The aim here is to find the biaxial strain in the (100) plane at which the band gap of Al3GaSb3As (Cm) reaches 0.32 eV, within 0.02 eV. The calculations use PBEsol in VASP. The settings available for the runs were -2, -1, 0, +1 and +2 %, and no others.

We start at 0 %, which gives 0.38 eV. This is too high, but a single point does not show the direction, so we make a second run at +2 %. The result is 0.15 eV. The runs at 0 % and +2 % lie on either side of the target, so we go to +1 % between them, which gives 0.31 eV. Since the result now agrees with the target within the tolerance, no further runs are needed.